Which pressure gives Ti4O5 (I4/m) a mean nearest-neighbour distance of 2.0096 Å, within 0.0020 Å? Runs with PET-OMAD-S in UPET are used to find it. Runs are available only at 0, 3, 6 and 12 GPa.

The search starts at 0 GPa. The result is 2.0185 Å.

So far the result is too high. Because pressure usually brings the atoms closer together, the search moved to 3 GPa. That run gave 2.0103 Å.

The target of 2.0096 Å is reached within the tolerance. The search ends here after two runs.